**Screening crystals of 5 elements for a target band gap**

The question is which of 12 crystals of 5 elements has a band gap of 1.168 eV, within 0.200 eV. The band gap is calculated with LDA in GPAW, one candidate after the other. Structure relaxation was done with PBE prior to the calculations listed here. The table lists the mean atomic mass of each candidate. These values are already known.

```
candidate	structure	mean atomic mass (u)
YScAlInO6	R3	37.2
Ga3In3SbAs4P	Pm	83.8
Zn2Hg2TeSeS2	Pm	100.3
Ga3In3SbAsP4	Pm	72.9
NaTeH6O6F	R3	18.1
ScAlGaInO6	R3	35.2
Al2In2Sb2AsP	Pmm2	79.1
BaNaSnBiO6	F-43m	58.4
MgHfZnSiO6	R3	39.2
NaH6SO6F	R3	11.7
LaScAlBiO6	R3	51.6
KLaTaInO6	P4mm	57.0
```

For crystals of 5 elements, earlier results link the two properties. Those with a higher mean atomic mass mostly have a smaller band gap. The next candidate is chosen on this basis.

The search begins with NaTeH6O6F, which gives 3.121 eV.

The result is above the target. Next is LaScAlBiO6, whose mean atomic mass is higher, at 51.6 u. It gives 2.382 eV.

Too high. We pick a candidate with a higher mean atomic mass, Ga3In3SbAsP4 (72.9 u). The result is 0.000 eV.

Linear estimate: a mean atomic mass of about 62.5 u. Nearest remaining candidate: BaNaSnBiO6 (58.4 u). Result: 0.000 eV.

The result is below the target. Next is KLaTaInO6, whose mean atomic mass is lower, at 57.0 u. It gives 1.657 eV.

After five runs, the search stopped without a hit. The expected range for the mean atomic mass is 57.0 u to 58.4 u. This follows from the results and the rule used to pick candidates. No untried candidate is inside this range. The best result was 1.657 eV, for KLaTaInO6.